We want the pressure that brings the lattice parameter b of Mg2SiO4 (Pnma) to 5.927 Å, to within 0.005 Å. Calculations with r2SCAN in VASP 6.6.1 are used to find it. The available settings are 0, 2.5, 5 and 7.5 GPa. Calculations at any other setting cannot be requested.

The first run, at 0 GPa, gives 5.962 Å. The next run uses 5 GPa. It was chosen because the value so far is too high and because pressure usually shortens the lattice parameters. The result is 5.891 Å. A straight line through the last two runs reaches the target at about 2.5 GPa. The nearest setting available is 2.5 GPa, which gives 5.925 Å. With that, the target is reached within the tolerance and the workflow stops.